# Searching among crystals of space group P-6m2 for a chosen mean nearest-neighbour distance

A mean nearest-neighbour distance of 2.3845 Å, within 0.0300 Å, is the target. The 14 candidates are crystals of space group P-6m2, and each is calculated individually with PBEsol in VASP. For all candidates, the mean atomic mass is known in advance. It is listed in the following table.

| candidate | mean atomic mass (u) |
|---|---|
| Sc2NiGeN4 | 35 |
| Ta3Mn3Sn2 | 118 |
| ZnCdAsCl | 72 |
| Mn3Cd2Fe3 | 70 |
| TaNb2VN4 | 59 |
| LaScO3 | 46 |
| ScTi6W | 64 |
| ZrHfW2N4 | 87 |
| Y5AlAs6 | 77 |
| Sc2CuGeN4 | 35 |
| Hf2V | 136 |
| Lu2NiSi3 | 82 |
| Y4P2O3 | 52 |
| Ga2NiSnO6 | 41 |

For crystals of space group P-6m2, earlier results link mean atomic mass and mean nearest-neighbour distance. Those with a higher mean atomic mass mostly have a larger mean nearest-neighbour distance. This relation guides the choice. The search starts with ZnCdAsCl, which gives 2.6327 Å. The result is above the target. The next candidate, Y4P2O3, has a lower mean atomic mass of 52 u and gives 2.4003 Å. With this result, the target of 2.3845 Å is met within the tolerance. The crystal sought has thus been found.